# Search for a given elastic constant C44 in crystals that contain titanium

The search covers 13 crystals that contain titanium for an elastic constant C44 of 116.30 GPa, within 5.00 GPa. Each candidate is run separately with SevenNet-0 in SevenNet 0.13.0. Earlier calculations already provide the volumes per atom of the candidates, shown here:

```
candidate             volume per atom (Å³)
Ti6C5N (P-3m1)                      10.095
HfTiC (R3m)                         15.210
ZrHf2TiSe8 (I-42m)                  23.288
TiPd3Si8 (Pm-3m)                    16.764
TiSiO4 (P-42_1m)                     9.317
LaTiAl2O6 (P4/mmm)                  10.242
TiCu2Ir (F-43m)                     13.562
TiO2 (fluorite)                      9.350
Zr2TiC (P6_3/mmc)                   17.391
TiNbFe4 (F-43m)                     12.977
TiBeCo2 (Heusler)                   10.931
Ti2Ta2Co5Ni (P4/mmm)                13.175
Hf2TiC3 (I4/mmm)                    11.883
```

For crystals that contain titanium, earlier results suggest that the elastic constant C44 is mostly lower where the volume per atom is larger, so the choice follows the volume per atom. Starting with Zr2TiC, the calculated elastic constant C44 is 15.93 GPa. The result is too low. Next comes Ti6C5N, whose volume per atom is smaller (10.095 Å³). It gives 174.02 GPa. The linear estimate from the last two results is a volume per atom of about 12.759 Å³. The closest remaining candidate is TiNbFe4, at 12.977 Å³: 56.80 GPa. A straight line through the two latest results reaches the target at a volume per atom of about 11.514 Å³. Next is Hf2TiC3, the closest left at 11.883 Å³, giving 118.21 GPa. This crystal is the one the search was looking for.